Out of 14 crystals that contain lanthanum, we want the one with a volume per atom of 13.66 Å³, within 0.80 Å³. Calculations use MACE-MPA-0 in MACE and treat one candidate at a time.

The mean atomic mass is already known for every candidate and is listed below.

```
candidate             structure  mean atomic mass (u)
LaAl2FeO6                   R32                    34
NaLaTi2O6                  Amm2                    35
RbLaSi2O6                P4/mmm                    38
LaSnB12                  P4/mmm                    28
La7Pd3                   P6_3mc                   129
SrLaTi2O6                 I-42m                    42
LaTaSn2O6                  C2/m                    65
La2NiSiS6                P4/mmm                    56
LaScO3                 P6_3/mmc                    46
LaAlO3         cubic perovskite                    43
La2ZnSiO6                P4/mmm                    47
K2La2BiSb                  Pmm2                   114
La5LuO9                      R3                    68
LaCeAu2Bi2Sb2              Pmm2                   167
```

Among crystals that contain lanthanum, a higher mean atomic mass has so far mostly gone with a larger volume per atom. This guides the choice of the next candidate.

We start with LaScO3 and obtain 15.24 Å³. The value exceeds the target. Next is RbLaSi2O6, with a lower mean atomic mass, namely 38 u. The calculation gives 10.53 Å³. The result is below target, so LaAlO3, with a higher mean atomic mass of 43 u, is next. It gives 11.10 Å³. At this point the search has to stop. We were aiming for 13.66 Å³, and the rule we followed, together with what the calculations gave, narrows the mean atomic mass to between 43 u and 46 u. No untried candidate sits in that interval. Of all three runs, the one for LaScO3 came nearest, at 15.24 Å³.